### Screening crystals with the zinc-blende structure by band gap

This search goes through 8 crystals with the zinc-blende structure looking for a band gap of 4.0 eV (tolerance 0.1 eV). Each candidate is calculated on its own, using r2SCAN+D4 in the unnamed code.

Here is the mean atomic mass for every candidate, known before the search:

<table>
<tr><th>candidate</th><th>mean atomic mass (u)</th></tr>
<tr><td>ZnS</td><td>48.72</td></tr>
<tr><td>GaAs</td><td>72.32</td></tr>
<tr><td>KH</td><td>20.05</td></tr>
<tr><td>RbBr</td><td>82.69</td></tr>
<tr><td>LiF</td><td>12.97</td></tr>
<tr><td>InP</td><td>72.90</td></tr>
<tr><td>SnTe</td><td>123.16</td></tr>
<tr><td>SiC</td><td>20.05</td></tr>
</table>

In earlier results for crystals with the zinc-blende structure, those with a higher mean atomic mass mostly showed a smaller band gap. So we lean on the mean atomic mass when choosing. Run 1 is InP, and the band gap comes out as 1.1 eV. That falls short. Trying a lower mean atomic mass with KH (20.05 u) gives 4.0 eV. This is the crystal we were looking for, found after two runs.